### Which share of Nb replaced by Mo gives the wanted density for Ta2Nb2C3 (R3m)

At which share of Nb replaced by Mo does the density of Ta2Nb2C3 (R3m) equal 11.171 g/cm³, within 0.030 g/cm³? Calculations with r2SCAN in the unnamed code settle it. The search is limited to 0, 25, 50, 75 and 100 %. Runs cannot be made at any other setting.

At 25 %, the first calculation gives 11.375 g/cm³. Too high so far. To find the direction, the next run is at 75 %. The result is 11.715 g/cm³.

The last step widened the gap. Reversing to 0 % gives 11.172 g/cm³. This is within the tolerance. The search ends.